### Locating a prescribed volume per atom within crystals of three elements

The task is to find a crystal with a volume per atom of 15.6 Å³, within 0.5 Å³, among 13 crystals of three elements. Each candidate is calculated separately with PBE in VASP. We know the mean atomic mass of all candidates beforehand. It is given in the table.

```
candidate,structure,mean atomic mass (u)
Ta4FeGe3,I4/mcm,124.69
SrScCu10,P6/mmm,64.00
CoAgGe2,Pmn2_1,78.02
Mg4PdO6,R-3c,27.24
LaZnAg,P-6m2,104.05
Sr4Ni7Sn9,P-4m2,91.49
CoNi3Si8,C2/m,38.31
Hf2GeO6,Immm,58.40
InCuO,C2/m,64.79
ScInS3,Cm,51.19
VFeSi,Pnma,44.96
Hg2TeS,Cm,140.21
MgZnO2,Pmmn,30.42
```

In earlier results for crystals of three elements, the mean atomic mass and the volume per atom mostly rise together, so a higher mean atomic mass points to a larger volume per atom. This rule informs the choice.

We begin with VFeSi, which gives 12.2 Å³. Since the value is too low, the next candidate should have a higher mean atomic mass. For SrScCu10 (64.00 u), the result is 15.2 Å³. This value is close enough to the target of 15.6 Å³. The search among the crystals ends here.